**Searching among crystals of space group P2_1/c for a given minimum direct gap**

Calculations with PBE in CP2K 2026.2 are used to find which of 8 crystals of space group P2_1/c reaches a minimum direct gap of 2.10 eV, within 0.10 eV. We go through the candidates one by one. The atomic positions and cell shapes had already been relaxed with PBEsol. The present calculations start from those structures. The mean atomic mass of every candidate is known beforehand and is shown below.

| candidate | mean atomic mass (u) |
|---|---|
| BaPSe3 | 81.0 |
| BaSc2ZrO6 | 41.4 |
| ZrO2 | 41.1 |
| CsInTe3 | 126.1 |
| CsInSe3 | 96.9 |
| CsInS3 | 68.8 |
| Ag2BiS3 | 86.8 |
| BaPO3 | 43.3 |

A trend from earlier results guides the choice. Among crystals of space group P2_1/c, those whose mean atomic mass is higher mostly have a minimum direct gap that is smaller.

1. First in line is BaPO3. The calculated minimum direct gap is 5.35 eV.
2. We are above the target, so the next crystal should have a higher mean atomic mass. CsInSe3 fits, with 96.9 u, and gives 1.40 eV.
3. A straight line through the last two results puts the target at a mean atomic mass of about 87.4 u. Of the crystals left, Ag2BiS3 comes nearest, with 86.8 u. It gives 0.40 eV.
4. The rule of thumb fails for Ag2BiS3. Its result lies further from the target, so the mean atomic mass does not tell the whole story. We go on. We are below the target, so the next crystal should have a lower mean atomic mass. CsInS3 fits, with 68.8 u, and gives 2.09 eV.

This crystal meets the target of 2.10 eV. The search took four runs.